The aim was to identify the strain along [010] under uniaxial stress at which Na3MnPCO7 (P2_1/m) has a uniaxial stress of 1.0 GPa, within 0.1 GPa. To this end, PBEsol calculations were carried out with GPAW 26.7.0. Only the settings -1.6, -0.8, +0.8 and +1.6 % could be sampled in the calculations.

At +0.8 %, a value of 0.7 GPa was obtained. The value obtained so far was too low. Since more stretching needs more tensile stress, the search moved to +1.6 %, which gave 1.2 GPa. The search ends without a suitable setting. The target of 1.0 GPa lies between the results for the neighbouring settings +0.8 % and +1.6 %, but neither of them is within the tolerance. The closest result, 1.2 GPa, is obtained with +1.6 %. Linear interpolation between the two results places the target at approximately +1.28 %.